Calculations with rigid-ion Morse (LAMMPS) are used to find the biaxial strain in the (100) plane that brings the in-plane stress of ZrTiO4 (Cmmm) to -3.84 GPa, within 0.80 GPa. Calculations are available only at the following settings: -1.6, -0.8, +0.8 and +1.6 %.

The search starts at +1.6 %, giving 7.12 GPa. The result so far is too high. Given that more stretching needs more tensile stress, +0.8 % is chosen next and yields 3.69 GPa. The linear estimate is -0.96 %. The nearest setting, -0.8 %, is calculated next and gives -3.97 GPa. This lies within the tolerance, and the search ends.